### Finding the biaxial strain in the (001) plane that gives Ni2SiGe (P2_1/m) a chosen strain normal to the plane

The aim here is a strain normal to the plane of 0.975 % for Ni2SiGe (P2_1/m), to within 0.200 %, by adjusting the biaxial strain in the (001) plane. Each trial is a calculation with PBEsol in Quantum ESPRESSO 7.5. It helps to keep in mind that the calculations cover just -2, -1, +1 and +2 %, and nothing beyond these settings.

We begin at +1 %, which gives -0.971 %.

With the current result too low, physics offers a clear hint: a crystal that is stretched in a plane usually gets thinner across it. Following that hint, the search moves to -2 %, which gives 2.264 %.

If the result changed in a straight line, the target would lie at about -0.8 %. The run at -1 %, the nearest available setting, gives 1.053 %.

The value now falls within the accepted range around the target, so the search is complete after three runs.

A summary of all these runs, in the order in which they were made, is given in the table.

```json
[
  {"strain (%)": 1, "normal strain (%)": -0.971},
  {"strain (%)": -2, "normal strain (%)": 2.264},
  {"strain (%)": -1, "normal strain (%)": 1.053}
]
```